A search for a target orbital moment of the most magnetic element of CoAg (R-3m) by adjusting the biaxial strain in the (0001) plane

At which biaxial strain in the (0001) plane does the orbital moment of the most magnetic element of CoAg (R-3m) come to 0.0910 μB, within 0.0006 μB? This is answered with calculations using LDA in the unnamed plane-wave code. The choice is limited to -0.8, 0, +0.8 and +1.6 %, because runs were possible only at these settings.

The search begins at 0 %, and the result there is 0.0866 μB. The value is too low. Since a single run does not show the direction, a second run follows at -0.8 %, giving 0.0824 μB. A linear estimate from the last two runs puts the target at about +0.84 %, so the next run is at +0.8 %, the nearest setting available. It gives 0.0907 μB. The result lies close enough to 0.0910 μB to count as a match, and the search stopped here.

The runs described so far are summarised below in the order in which they were made.

```
strain (%)  orbital moment of the most magnetic element (μB)
0                                                     0.0866
-0.8                                                  0.0824
0.8                                                   0.0907
```